To find the pressure at which Ti3C2 (P6_3/mmc) has a density of 4.68 g/cm³ (within 0.01 g/cm³), calculations were run with GFN1-xTB using tblite. The data set contains runs for 0, 2, 4, 6 and 8 GPa, and for no other settings.

Starting at 4 GPa, the calculation gives 4.64 g/cm³. So far the value is too low. It is known that pressure raises the density. This points to 6 GPa as the next setting, and the run there gives 4.68 g/cm³. The result is within the tolerance, so the search stops here.